This search targets an electron affinity of 4.552 eV, within 0.030 eV, among 14 films that contain selenium. Each candidate is calculated separately with LDA in SIESTA. The structures used here were obtained from an earlier relaxation with PBE. The candidates and their band gap, as obtained in earlier calculations, are:

| candidate | crystal structure | film | band gap (eV) |
|---|---|---|---|
| ZnHg2Te2Se(100) | I-4m2 | 9.0 Å | 0.8 |
| NaBiSe2(001) | Fd-3m | 15.1 Å | 1.3 |
| Pb2SeS(11-20) | R-3m | 8.6 Å | 1.2 |
| AlInCu2Se4(11-20) | P-3m1 | 3.9 Å | 2.0 |
| PtTeSe(11-20) | P3m1 | 3.9 Å | 0.6 |
| Cd2HgTe2Se(010) | Imm2 | 9.2 Å | 1.0 |
| Zn5TeSe4(100) | I-4m2 | 8.3 Å | 1.7 |
| Zn3Cd3TeSe3S2(10-10) | P31m | 12.6 Å | 1.5 |
| Cd2SeS(11-20) | P3m1 | 6.4 Å | 1.9 |
| Bi2Sb2Te5Se(010) | Cm | 6.4 Å | 0.4 |
| ZnSe(10-10) | wurtzite | 10.5 Å | 1.7 |
| Pb6Te2SeS3(110) | P2/m | 11.5 Å | 0.4 |
| Zn4SeS3(010) | Cm | 7.8 Å | 2.4 |
| GaCuSe2(110) | I-42d | 8.0 Å | 1.0 |

The choice of the next candidate follows a trend seen in earlier results for films that contain selenium: a larger band gap mostly accompanies a smaller electron affinity. The first candidate is Zn4SeS3(010), with an electron affinity of 3.845 eV. The result falls short of the target. We turn to Cd2HgTe2Se(010), whose band gap is smaller at 1.0 eV, and obtain 4.392 eV. The last two results, joined by a straight line, point to a band gap of roughly 0.6 eV. PtTeSe(11-20), with 0.6 eV, is nearest among those left and returns 4.452 eV. Too low: the next candidate needs a smaller band gap. Bi2Sb2Te5Se(010), at 0.4 eV, yields 4.537 eV. This is the crystal sought, and the search ends after four runs.